Which of the 12 crystals that contain antimony reaches a Young's modulus of 107 GPa, within 5 GPa? The candidates are calculated in turn with SevenNet-0, using SevenNet. The volume per atom of each candidate is known from earlier calculations and is listed in the following table.

| candidate | structure | volume per atom (Å³) |
|---|---|---|
| Sr4IrSbO8 | C2/m | 15.03 |
| AlIn3Au2Sb6 | C222 | 33.57 |
| Y4TaNb2SbO16 | C2 | 12.72 |
| Ba2TaSbO6 | P4/mmm | 15.38 |
| AlGa3Sb2As2 | Pmm2 | 26.74 |
| Al2GaBSb4 | P3m1 | 26.76 |
| Ga4Sb3P | P-43m | 27.42 |
| In3SbAsN | P3m1 | 26.35 |
| BSbO4 | I4_1/amd | 9.42 |
| Al4SbAs2P | R3m | 24.20 |
| Sr4Sb2O | I4/mmm | 30.86 |
| Al2Ga2Sb3As | Cm | 28.29 |

Among crystals that contain antimony, a larger volume per atom has mostly been found together with a lower Young's modulus in earlier results. The search makes use of this.

The calculation for Y4TaNb2SbO16, the first candidate, yields 152 GPa. The result exceeds the target. The next candidate therefore has a larger volume per atom: Sr4IrSbO8 (15.03 Å³), which gives 108 GPa. Since this is within the tolerance, this crystal is the one that was looked for.